Calculations with PET-MAD-S 1.6 in UPET were used to find the strain along [0001] under uniaxial stress at which SiGeSn (P3m1) has a mean nearest-neighbour distance of 2.516 Å, within 0.002 Å. The calculations are limited to -2.4, -1.2, 0, +1.2 and +2.4 %.

The starting point was +2.4 %, which gave 2.548 Å.

So far the result is too high. It is known that stretching a crystal usually moves its atoms apart. The search therefore moves to 0 %. There the value is 2.531 Å.

A straight line through the last two runs reaches the target at about −2.1 %. The nearest available setting is −2.4 %, which gave 2.515 Å.

This meets the tolerance. In total, the search required three runs.

The following table summarizes every run in the sequence in which it was carried out.

| strain (%) | mean nearest-neighbour distance (Å) |
|---|---|
| 2.4 | 2.548 |
| 0 | 2.531 |
| −2.4 | 2.515 |